# SiC (zinc blende): finding the pressure that gives the wanted change in volume per atom

We calculate the change in volume per atom of SiC (zinc blende) with PBE in Quantum ESPRESSO 7.5 at several values of the pressure, and stop when it reaches -4.27 % within 0.20 %. We restrict the search to 2.5, 5, 7.5 and 10 GPa, since the setup allows runs at these settings only.

We start at 7.5 GPa and get -3.26 %.

This is too high, and one run does not show which way to go, so we make a second run at 10 GPa. It gives -4.24 %. This lies within the tolerance, and the search closes after two runs.